The task here is to find the share of Al replaced by B that brings the lattice parameter a of AlP (zinc blende) to 4.8108 Å, with a tolerance of 0.0500 Å. The answer comes from calculations with PBEsol using ABINIT. Calculations are available only at the following settings: 0, 25, 75 and 100 %.

A first run at 25 % yields 5.2471 Å. This lies above the target. To learn which way the value moves, we add a run at 75 %, and it gives 4.7897 Å. That is close enough to 4.8108 Å, and the search stops after two runs.